## A search for a wanted net spin moment per atom among crystals that contain aluminium

The question is which of 10 crystals that contain aluminium has a net spin moment per atom of 0.328 μB, within 0.010 μB. The net spin moment per atom is calculated for one candidate at a time, with PW91 in GPAW. The crystal structures had been relaxed beforehand with a different method, PBEsol.

The following table lists the density of states near the Fermi level of the candidates. Each value is taken from earlier calculations.

| candidate | structure | DOS within 0.2 eV of the Fermi level (states/eV per atom) |
|---|---|---|
| YMnAl | P4/nmm | 0.87 |
| Al4CoCu3 | P3m1 | 0.53 |
| Al5CoW2 | P4/mmm | 0.41 |
| Al3CoCu2 | P4/mmm | 0.31 |
| TiAl2BiO6 | R32 | 0.31 |
| Al2CoCu | P4/mmm | 0.42 |
| Mn2AlB2 | Cmmm | 0.59 |
| AlCoCu2 | P4mm | 0.49 |
| AlFe | CsCl type | 1.07 |
| VAlSe2O2 | Cmmm | 0.60 |

For crystals that contain aluminium, earlier results link density of states near the Fermi level and net spin moment per atom. When the density of states near the Fermi level is higher, the net spin moment per atom is mostly larger as well. This guides the search.

First, AlCoCu2 is calculated. Its net spin moment per atom is 0.054 μB.

Since the result is too low, the next candidate has a higher density of states near the Fermi level. It is YMnAl, whose density of states near the Fermi level is 0.87 states/eV per atom. The calculation gives 0.778 μB.

A linear estimate suggests a density of states near the Fermi level of about 0.63 states/eV per atom. No remaining candidate is closer to this than VAlSe2O2, at 0.60 states/eV per atom. The calculation gives 0.227 μB.

The guiding rule and the results so far point to a density of states near the Fermi level between 0.60 states/eV per atom and 0.87 states/eV per atom. Among the untried candidates, none falls in this interval. The search therefore ends here. Of all the results, VAlSe2O2's value of 0.227 μB came closest.